## Tuning Na4TeO5 (P-1) to a chosen minimum direct gap by varying the biaxial strain in the (100) plane

We want to find the biaxial strain in the (100) plane that brings the minimum direct gap of Na4TeO5 (P-1) to 4.628 eV, give or take 0.010 eV, using PBE0@PBE in GPAW 26.7.0. Before these calculations, all structures had been relaxed with PBE. Runs can be done at -3.6, -2.4, -1.2 and 0 %, but not at any setting in between or beyond.

A first calculation at 0 % yields 4.487 eV.

Starting at one end of the range gave a value below what we want. From here the search can only go one way, so we try -2.4 %. The result is 4.626 eV.

That meets the target of 4.628 eV. The search is complete after two runs.